I looked for the share of Ni replaced by Co at which AlNi (CsCl type) has a mean nearest-neighbour distance of 2.468 Å, allowing 0.002 Å either way, using PBE in VASP. The calculations can only be carried out at 0, 33.3, 66.7 and 100 %, so the answer is limited to these settings.

At 66.7 %, the first calculation gave 2.476 Å.
Since the value was too high and the direction was not yet known, I made a second run at 33.3 %, obtaining 2.477 Å.
The value moved the wrong way. Going instead to 100 %, on the opposite side, gave 2.469 Å.
As this is within the tolerance, no further runs were needed. The search took three runs in total.